Target: a volume per atom of 9.353 Å³ for Ti7C2N5 (C2/m), within 0.020 Å³. The setting varied is pressure, and each run is carried out with PBEsol in VASP. Calculations can be carried out only at 0, 4, 8 and 12 GPa, so any answer is restricted to these settings.

At 0 GPa, the initial run yields 9.471 Å³.

Because pressure lowers the volume per atom and the current value is too high, the workflow selects 4 GPa as the next setting. It returns 9.344 Å³.

The result is close enough to 9.353 Å³, and the search stops here after two runs.